## Strain along [0001] under uniaxial stress needed for a target band gap of Si3Ge3N8 (P-6)

Task: set the strain along [0001] under uniaxial stress so that the band gap of Si3Ge3N8 (P-6) is 4.733 eV, within 0.005 eV. Method: HSE06@PBE. Program: GPAW 26.7.0. Before these calculations, the structures had been relaxed with PBEsol. The available settings are -1, -0.5, 0, +0.5 and +1 %. No other setting can be run.

At 0 %, the first run gives 4.747 eV. This is too high. The direction is not yet known, so a second run is made at -0.5 %. It gives 4.766 eV. From the last two runs, a straight line puts the target at about +0.37 %. At +0.5 %, the closest setting, the run gives 4.724 eV. Settings 0 % and +0.5 % are neighbours. Their results bracket 4.733 eV, but neither lies within the tolerance. No setting in between is available. Best result: +0.5 %, with 4.724 eV. Estimate from a straight line: about +0.30 %.